We search 11 films that contain silicon for one with an electron affinity of 2.974 eV, allowing 0.060 eV either way. Each candidate is calculated on its own, with r2SCAN in VASP. From earlier calculations we already know the band gap of each candidate. Here they are:

| candidate | crystal structure | film | band gap (eV) |
|---|---|---|---|
| Si4GeSn(010) | Imm2 | 6.0 Å, H-capped | 1.2 |
| HfSiO4(110) | I4_1/amd | 9.3 Å | 5.1 |
| WSiC2(11-20) | R3m | 6.2 Å | 0.2 |
| Rb2SiI5Br(100) | I4mm | 3.9 Å | 1.3 |
| K2SiF6(110) | Fm-3m | 11.4 Å | 8.0 |
| Si5Ge(100) | Imm2 | 5.8 Å, H-capped | 1.7 |
| SiGe5(100) | I-4m2 | 8.0 Å, H-capped | 1.4 |
| SiO2(001) | P4_12_12 | 7.1 Å | 4.2 |
| SiGe(010) | Ama2 | 11.1 Å, H-capped | 1.3 |
| SiGe3(11-20) | R3m | 6.0 Å, H-capped | 1.7 |
| Si3Ge2(001) | C2/m | 5.4 Å, H-capped | 2.4 |

Earlier results for films that contain silicon show that those with a larger band gap mostly have a smaller electron affinity. We use this to guide our choice.

First we calculate Si5Ge(100) and get an electron affinity of 3.256 eV.

To bring the value down, we go to a crystal with a larger band gap: Si3Ge2(001), at 2.4 eV. This gives 3.011 eV.

This crystal matches the target of 2.974 eV, so we are done after two runs.